Finding the share of In replaced by B that gives InAlN2 (Cm) a target maximum zone-centre vibration frequency

For InAlN2 (Cm), the share of In replaced by B is varied until the maximum zone-centre vibration frequency reaches 716.4 cm⁻¹ within 10.0 cm⁻¹. Each run is a PBEsol calculation in VASP. The data set covers 0, 33.3, 66.7 and 100 % and no intermediate settings.

The search opens with a run at 66.7 %, which gives 920.5 cm⁻¹. The value is above the target. With only one run, the direction is not yet known, so 100 % is tried next and gives 974.7 cm⁻¹.

The wrong way, then. A run on the opposite side, at 0 %, gives 718.5 cm⁻¹. Since this lies within the tolerance of the target, no further runs are needed.